Using LAK in VASP, calculate the band gap of 10 crystals that contain rubidium one by one until one comes to 2.690 eV within 0.100 eV. Geometries: taken from a prior relaxation with PBEsol.

Known mean atomic mass for all candidates:

```
candidate,structure,mean atomic mass (u)
Rb8GeSnS8,F-43m,63
RbYMg4As4,P2/m,57
RbYCdN2,P222,63
Rb6CuAuO2,P-6m2,81
CsRb3Se6,Cm,86
CsRbW4O12,F-43m,64
CsRbW4S12,F-43m,74
RbNbO3,Amm2,45
Rb2GeSe3,C2/m,80
RbCl,rock salt,60
```

For crystals that contain rubidium, a higher mean atomic mass has mostly gone with a smaller band gap in earlier results. This guides the choice here. Started with Rb6CuAuO2. Its band gap comes out at 1.222 eV. The value is too low, so the next pick has a lower mean atomic mass. CsRbW4S12, with 74 u, gives 0.000 eV. Against the rule of thumb, CsRbW4S12 ends up further from the target. Evidently the mean atomic mass alone does not decide it. Continuing the search. Result below target. Next candidate RbYMg4As4, whose mean atomic mass of 57 u is lower. It gives 1.309 eV. Going to a lower mean atomic mass because the value is too low: RbNbO3, mean atomic mass 45 u, result 2.736 eV. Match found: this is the crystal that was looked for. Search closed.